Search among crystals of space group Imm2 that contain cobalt for a target density of states near the Fermi level

Calculations with PBEsol in GPAW 26.7.0 were run on 10 crystals of space group Imm2 that contain cobalt, one at a time, to find one whose density of states near the Fermi level reached 0.4 states/eV per atom within 0.1 states/eV per atom. Candidates, with their mean atomic mass already known:

```
candidate   mean atomic mass (u)
CoPtRuSi6                     58
CoNiCu2                       61
Co3Pd                         71
TiTaCo2Ru2                    91
CoCu3                         62
Al3Co                         35
CoNi2Pt2                     113
MnFeCo2                       57
AlCo2Cu2                      54
Al3CoNi                       40
```

The next candidate was chosen using earlier results for crystals of space group Imm2 that contain cobalt, in which a higher mean atomic mass mostly came with a higher density of states near the Fermi level. The search began with MnFeCo2. Result: 1.0 states/eV per atom. Since the value was too high, the next candidate needed a lower mean atomic mass. Al3Co, at 35 u, was run and gave 0.3 states/eV per atom. That matched the target of 0.4 states/eV per atom within the tolerance, and the search among crystals stopped here.